Screening crystals that contain tantalum for a target transverse speed of sound

Here we search among crystals. There are 9 crystals that contain tantalum to choose from. We want a transverse speed of sound of 4.01 km/s (within 0.04 km/s). Each calculation uses UPET with PET-MAD-S 1.6+D3(BJ) and covers one candidate. The table below lists the volume per atom for each candidate. These values come from earlier calculations.

| candidate | volume per atom (Å³) |
|---|---|
| TaNbP2 (Imm2) | 15.6 |
| TaAs (I4_1md) | 17.0 |
| TaRuBi (half-Heusler) | 20.0 |
| TaRuAs (half-Heusler) | 17.2 |
| TaP (I4_1md) | 15.4 |
| TaN (I4_1md) | 10.6 |
| TaAgO3 (Fd-3m) | 14.0 |
| TaNbBi2 (Imm2) | 22.5 |
| TaNb2VO10 (P1) | 13.3 |

For crystals that contain tantalum, past results show a trend. When the volume per atom is larger, the transverse speed of sound is mostly lower. We let this guide the search. Candidate one is TaAgO3, with a result of 2.80 km/s. To bring the value up, the next candidate has a smaller volume per atom: TaN (10.6 Å³). The result is 4.01 km/s. That is our crystal. In total we made two runs.